To find the thickness of a film with (100) faces giving Cs2Se3 (Cmc2_1) an electron affinity of 3.10 eV (tolerance 0.02 eV), a series of PW91 calculations was carried out in VASP 6.6.1. Structural relaxation was carried out separately, with PBE, before these values were calculated. Runs can be carried out at 4.1, 8.1, 12.2 and 16.2 Å, and nowhere in between.

The initial calculation, at 8.1 Å, returns 3.31 eV. The result exceeds the target, and a second point is needed to see which way to go. At 12.2 Å the value is 3.56 eV. Reversing direction, the next run at 4.1 Å gives 3.10 eV. That is close enough to the target of 3.10 eV, and the search stops after three runs.